Among 8 crystals of space group P-3m1, one with a formation energy of -1.896 eV/atom within 0.030 eV/atom is sought. PBE calculations in GPAW 26.7.0 treat one candidate at a time. Known values of mean atomic mass for all candidates:

```
candidate	mean atomic mass (u)
Mg2CdSe3	66.3
TaNb2C3	67.1
BaAg2S2	83.4
BaAg2O2	77.0
Mg3SeO2	30.6
BaNa2S2	49.5
BaAg2Se2	102.2
CuAu2Sn3	135.6
```

In earlier results for crystals of space group P-3m1, those whose mean atomic mass is higher mostly have a higher formation energy. The selection follows this rule, restricted to crystals of space group P-3m1.

First candidate: CuAu2Sn3, giving -0.152 eV/atom. The result exceeds the target. Next is Mg3SeO2, whose mean atomic mass is lower at 30.6 u, and it gives -1.889 eV/atom. The value lies within the tolerance, so this crystal is the answer to the search.